**Crystals of space group Cmmm: selection by Drude plasma energy**

Question: which of 9 crystals of space group Cmmm has a Drude plasma energy of 8.77 eV, within 0.10 eV? The Drude plasma energy is calculated with PBEsol in Quantum ESPRESSO, one candidate at a time.

Each candidate's volume per atom, as found in earlier calculations, is given in the table.

```
candidate  volume per atom (Å³)
TaW                       16.47
TiW                       15.64
TaMo3                     15.85
VW                        14.32
TaW3                      16.06
TaNb                      17.56
NbMo                      16.24
TiTaAl2                   16.00
TiAl2W                    15.22
```

Since earlier results for crystals of space group Cmmm mostly pair a larger volume per atom with a higher Drude plasma energy, the search is guided by the volume per atom.

TaMo3 is calculated first and gives 7.19 eV.

The result is below the target. A larger volume per atom is needed, so TaNb (17.56 Å³) comes next and gives 8.84 eV.

This is the crystal sought, and the search stops here after two runs.